## Searching crystals of space group Cmmm for a given density

We have 9 crystals of space group Cmmm and want the one whose density is 8.904 g/cm³, give or take 0.200 g/cm³. Using PBE in VASP, we compute the density candidate by candidate. Here are the candidates with their known mean atomic mass:

\begin{tabular}{lr}
\hline
candidate & mean atomic mass (u) \\
\hline
NbCrS2O2 & 40.17 \\
Al6CoPt5 & 99.69 \\
HfNb2Pb3O9 & 75.33 \\
MgCdSn2S4 & 62.80 \\
NbSi & 60.50 \\
NbCrO4 & 34.82 \\
WSiGe & 94.85 \\
CdCo4PbB4 & 59.86 \\
HfTaSi2 & 103.90 \\
\hline
\end{tabular}

For crystals of space group Cmmm, earlier results suggest a simple rule: a higher mean atomic mass mostly means a higher density. We follow it here. The first candidate, Al6CoPt5, comes out at 11.540 g/cm³. Above the target, so we choose HfNb2Pb3O9, whose mean atomic mass of 75.33 u is lower, and obtain 9.030 g/cm³. This crystal meets the target, and we stop after two runs.